The aim is to find the share of Se replaced by S for which ZrHf2Se6 (single layer) has an electron affinity of 4.652 eV, with a tolerance of 0.007 eV. Each run is a calculation with HSE06@PBE in GPAW. Before these calculations, all structures had been relaxed with PBEsol. Results can be looked up for the settings 0, 33.3, 66.7, 83.3 and 100 %, but not for any intermediate setting.

We start at 33.3 %, which gives 4.674 eV.

Too high. Since one point says nothing about the direction, we make a second run at 0 %, which gives 4.648 eV.

This is within the tolerance, so the search stops here.